# Searching crystals that contain hafnium for a target volume per atom

Among 9 crystals that contain hafnium, we seek one whose volume per atom equals 24.5 Å³ within 0.6 Å³. The volume per atom is computed with PBE in VASP 6.6.1, for a single candidate per run. Each candidate is listed below with its mean atomic mass, which is known in advance.

| candidate | mean atomic mass (u) |
|---|---|
| Hf4Al3Cl (P-6m2) | 104 |
| LiHf4Br2 (Immm) | 126 |
| Hf3AlN4 (Pm-3m) | 77 |
| Sc2Hf (I4/mmm) | 89 |
| Hf2NO (P4/mmm) | 97 |
| HfB (P6/mmm) | 95 |
| Hf4Ta (Im-3m) | 179 |
| Lu3HfBe4 (Im-3m) | 92 |
| Hf3H8 (P6/mmm) | 49 |

Among crystals that contain hafnium, a higher mean atomic mass mostly goes with a larger volume per atom, as earlier results show. We use this to choose which candidate to calculate.

1. Run 1: Hf2NO, which gives 11.7 Å³.
2. That is too low, so a crystal with a higher mean atomic mass is next: LiHf4Br2, with a mean atomic mass of 126 u. It gives 24.1 Å³.

This value matches the target of 24.5 Å³, so the crystal is the one sought, and we stop here.